**Search among crystals of space group P2/m for a target formation energy**

The aim is to identify which of 10 crystals of space group P2/m has a formation energy of -1.82 eV/atom within 0.07 eV/atom. Candidates are calculated one after another with PBEsol in CP2K 2026.2. Below, each candidate is listed with its mean nearest-neighbour distance from earlier calculations.

| candidate | mean nearest-neighbour distance (Å) |
|---|---|
| PdSnTe2S2 | 2.614 |
| NbVMo2S8 | 2.370 |
| Al5Ni2Ru3 | 2.512 |
| Na3Cr3GeO8 | 2.044 |
| NbVMo2Se8 | 2.502 |
| Hf2TiGeO8 | 1.968 |
| NbVMo2O8 | 1.964 |
| Ti7MoN8 | 2.097 |
| Sc2AlInN4 | 2.184 |
| Al5Cu2Ru3 | 2.551 |

For crystals of space group P2/m, it is known from earlier results that a larger mean nearest-neighbour distance is mostly accompanied by a higher formation energy. This trend is used to select the next candidate.

As the first candidate, Hf2TiGeO8 is calculated, and its formation energy comes out as -2.99 eV/atom. A larger mean nearest-neighbour distance is sought in the next candidate because the last result lies below the target. This leads to NbVMo2S8, with 2.370 Å, which gives -0.80 eV/atom. A linear estimate from the last two results places the target near a mean nearest-neighbour distance of 2.183 Å. The closest remaining candidate is Sc2AlInN4, at 2.184 Å, which yields -1.28 eV/atom. A smaller mean nearest-neighbour distance is sought in the next candidate because the last result lies above the target. This leads to Na3Cr3GeO8, with 2.044 Å, which gives -1.97 eV/atom. From the last two results, a linear estimate points to a mean nearest-neighbour distance of roughly 2.074 Å. Among those left, Ti7MoN8 is closest with 2.097 Å. It returns -1.81 eV/atom. The target is thereby met within the tolerance, and this crystal is taken as the one looked for.